### Matching a wanted density within crystals of space group R3m

The goal is a crystal with a density of 6.95 g/cm³. A deviation of up to 0.10 g/cm³ is accepted. There are 11 crystals of space group R3m to choose from. We calculate them one by one with LDA in SIESTA.

The table below gives the known mean atomic mass of each candidate.

| candidate | mean atomic mass (u) |
|---|---|
| Al2In3As3P2 | 68.5 |
| Ga2In2AsP3 | 67.1 |
| Ge2Sb4Te5Se3 | 107.7 |
| AlTlTeSe | 109.5 |
| V6BiSb3 | 88.0 |
| Pt2TeS | 137.5 |
| Zn3Cd2Se2S3 | 67.5 |
| Y3Sc3InN7 | 43.9 |
| GeBiSbTe4 | 130.5 |
| GaAgO2 | 52.4 |
| VGe2Sb | 79.5 |

Earlier work on crystals of space group R3m shows a trend. A higher mean atomic mass mostly comes with a higher density. The next candidate is chosen with this in mind.

The search begins with Pt2TeS, which gives a density of 11.86 g/cm³. Too high. The next candidate should have a lower mean atomic mass. Zn3Cd2Se2S3, at 67.5 u, gives 5.04 g/cm³. The last two results suggest, on a straight line, a mean atomic mass of about 87.1 u. So V6BiSb3 comes next, with 88.0 u. It gives 8.49 g/cm³. From the last two results, a linear estimate gives a mean atomic mass of about 78.8 u. Among the remaining crystals, VGe2Sb is nearest, at 79.5 u. The calculation gives 6.90 g/cm³. This is the crystal that was sought.